Which of 11 crystals that contain hafnium has a band gap of 3.753 eV, within 0.200 eV? To answer this, the band gap was calculated for one candidate at a time with PBEsol in Quantum ESPRESSO. For every crystal, the structure entering these calculations had first been relaxed with PBE. For each candidate, the known mean atomic mass is given in the following table.

| candidate | structure | mean atomic mass (u) |
|---|---|---|
| Li2HfF6 | P-31m | 34.04 |
| HfTiO4 | I-4m2 | 48.39 |
| HfTiO4 | F-43m | 48.39 |
| ZrHf2BC2 | P3m1 | 80.51 |
| ZrHfNb2O8 | Pmm2 | 48.63 |
| HfO2 | P2_1/c | 70.16 |
| HfTiN | Pmn2_1 | 80.12 |
| Hf2GeN4 | I-42d | 69.38 |
| HfTi2NbN4 | P2/m | 52.89 |
| Zr3Hf2N5 | R-3m | 70.07 |
| HfTaIn2Si2 | P-3m1 | 107.54 |

The choice of candidates was guided by earlier results for crystals that contain hafnium, in which those with a higher mean atomic mass mostly show a smaller band gap. To begin, HfO2 is taken, giving a band gap of 4.039 eV. Too high. A crystal with a higher mean atomic mass is chosen, ZrHf2BC2 (80.51 u), and gives 0.000 eV. Since the value is below the target, the next choice is HfTiN, whose mean atomic mass is lower at 80.12 u. The result is 0.000 eV. No crystal meeting the criterion was found. Taken together, the computed results and the search rule place the required mean atomic mass between 70.16 u and 80.12 u, and none of the candidates not yet computed lies in this window. The nearest value obtained was 4.039 eV, for HfO2.